10 silicon-doped crystals that contain nitrogen are candidates. Goal: maximum gap near the Fermi level 0.689 eV within 0.060 eV. The maximum gap near the Fermi level of each is computed in turn with r2SCAN in the unnamed plane-wave code.

Earlier calculations give the following values of change in volume per atom for the candidates.

| candidate | crystal structure | defect | change in volume (%) |
|---|---|---|---|
| ScAlIn2N4 | P-42m | Si-doped, cell of 32 atoms | -0.3 |
| Y2ScAlN4 | R-3m | Si-doped, cell of 32 atoms | 8.7 |
| YSc5In2N8 | R3m | Si-doped, cell of 48 atoms | 4.0 |
| GaAl3N4 | Pm | Si-doped, cell of 32 atoms | 0.3 |
| InB2N3 | Cmc2_1 | Si-doped, cell of 48 atoms | 2.1 |
| Li4HN | I4_1/a | Si-doped, cell of 60 atoms | 5.8 |
| YScInN3 | I4mm | Si-doped, cell of 30 atoms | 6.5 |
| Ba3ZnN2O | P4/mmm | Si-doped, cell of 28 atoms | 5.0 |
| ScAlN2 | Cm | Si-doped, cell of 36 atoms | -0.5 |
| Ga5InN6 | P3m1 | Si-doped, cell of 36 atoms | -0.4 |

Earlier results for silicon-doped crystals that contain nitrogen show that those with a larger change in volume per atom mostly have a smaller maximum gap near the Fermi level. This guides the choice of candidates. First candidate: Si-doped YScInN3. Its maximum gap near the Fermi level is 0.275 eV. That is too low. Next comes a crystal with a smaller change in volume per atom: Si-doped Ba3ZnN2O, at 5.0 %. It gives 0.637 eV. With a target of 0.689 eV, this crystal meets the criterion, and no further crystals are needed.